The target is a uniaxial stress of −6.4 GPa for Y3Sc2AlN6 (P3m1), within 0.6 GPa. The corresponding strain along [11-20] under uniaxial stress is located by a sequence of PET-OMat-S calculations in UPET. Runs can be performed at -2.4, -1.2, +1.2 and +2.4 % and at no other settings.

Starting at −1.2 %, the calculation returns −3.1 GPa. The current value is too high. It is known that more stretching needs more tensile stress. The search therefore moves to −2.4 %, which yields −6.6 GPa.

This value meets the target of −6.4 GPa within the tolerance, and no further run is needed. From interpolation between the calculated points, a value of exactly −6.4 GPa corresponds to about −2.33 %.